### Crystals of space group Pm-3m that contain sulfur screened by longitudinal speed of sound

The search covers 10 crystals of space group Pm-3m that contain sulfur. Goal: a longitudinal speed of sound of 6.940 km/s, within 0.100 km/s. Each candidate is run separately with PBEsol in VASP.

The mean atomic mass is already known for every candidate:

| candidate | mean atomic mass (u) |
|---|---|
| Mg4TeS3 | 40.12 |
| Sc4SN3 | 31.74 |
| Ca4SeS3 | 41.93 |
| Sr4Te3S | 95.67 |
| Sc3MnS4 | 39.76 |
| Ca4TeS3 | 48.01 |
| LaY3S4 | 66.73 |
| Mg3ZnS4 | 33.32 |
| Li8SeS3 | 19.22 |
| CdSn3S4 | 74.60 |

In earlier results on crystals of space group Pm-3m that contain sulfur, mean atomic masses and longitudinal speeds of sound mostly move in opposite directions: a higher mean atomic mass, a lower longitudinal speed of sound. That guides the choice.

The first candidate is Ca4TeS3. Its longitudinal speed of sound comes out as 5.612 km/s.

The last result is below the target, so the search moves to a lower mean atomic mass. Sc4SN3, with 31.74 u, gives 9.148 km/s.

A straight line through the last two results puts the target at a mean atomic mass of about 41.90 u. Closest among those left is Ca4SeS3 (41.93 u), which gives 6.098 km/s.

Joining the last two results by a straight line points to a mean atomic mass of roughly 39.12 u. Sc3MnS4 lies nearest with 39.76 u and yields 6.701 km/s.

Too low. A crystal with a lower mean atomic mass comes next: Mg3ZnS4, at 33.32 u. It gives 6.904 km/s.

This is the crystal that was looked for.